### Biaxial strain in the (0001) plane needed for a given strain normal to the plane in Al2PN (P3m1)

Which biaxial strain in the (0001) plane gives Al2PN (P3m1) a strain normal to the plane of 0.981 %, to within 0.090 %? r2SCAN runs in VASP 6.6.1 settle this. Only the settings -2, -1, +1 and +2 % are available for runs.

Starting at +2 %, the result is −0.968 %. +1 % is chosen next, because the value is too low and a crystal that is stretched in a plane usually gets thinner across it. It gives −0.496 %. A linear estimate from the last two runs gives about −2.1 %. The next run uses the nearest setting, −2 %, and gives 0.929 %. That is within the tolerance. The search stops here, after three runs.